I searched for the isotropic strain that gives BaTiO3 (cubic perovskite) a volume per atom of 12.5 Å³, accepting a deviation of 0.1 Å³. All runs used r2SCAN with the unnamed plane-wave code. No settings other than -0.6, 0, +5.49 and +5.95 % can be used for the runs.

At 0 %, the calculation gives 12.8 Å³.

Because a stretched lattice has more volume per atom, and the current value is too high, the appropriate next step is -0.6 %. The run there gives 12.5 Å³. This meets the target within the tolerance. The search is complete after two runs.